Screening crystals that contain lead by mean nearest-neighbour distance

The task: among 15 crystals that contain lead, find one with a mean nearest-neighbour distance of 3.445 Å, within 0.040 Å. Each candidate is calculated in turn with PBE in VASP. We already have the mean atomic mass for all candidates:

| candidate | mean atomic mass (u) |
|---|---|
| MgSn3PbTe2Se3 (Cm) | 107.97 |
| Mg2PbN2 (P-3m1) | 56.76 |
| TlPbI3 (cubic perovskite) | 158.46 |
| GaPd5Pb (R3m) | 115.57 |
| CaPbTe2 (P4/mmm) | 125.62 |
| CsPbBr3 (cubic perovskite) | 115.96 |
| NbSnPb2O6 (P4/mmm) | 72.20 |
| Sr2AlIn2Pb (P3m1) | 106.51 |
| Cd2PbSe2S (I-4m2) | 103.67 |
| GePbO2 (Cmc2_1) | 77.96 |
| Mg3Sn2PbSe3S3 (Cm) | 70.89 |
| TaPb2BiO6 (R-3) | 90.03 |
| SrTa2PbO6 (P4/mmm) | 75.27 |
| MgPbSeS (Pmm2) | 85.63 |
| ZrPbTe3 (P4mm) | 136.24 |

A rule from earlier results applies to crystals that contain lead. Those with a higher mean atomic mass mostly have a larger mean nearest-neighbour distance. So the mean atomic mass guides the choice. The first candidate is CaPbTe2. Its mean nearest-neighbour distance comes out at 3.244 Å. That is too low. So a crystal with a higher mean atomic mass comes next: ZrPbTe3, whose mean atomic mass is 136.24 u. It gives 2.861 Å. For ZrPbTe3, the value went the wrong way. So mean atomic mass alone does not decide the result. We continue. Since the result lies below the target, we turn to a crystal with a higher mean atomic mass, namely TlPbI3 (158.46 u), which yields 3.436 Å. Close enough. This is the crystal with a result near 3.445 Å, and no more candidates are needed.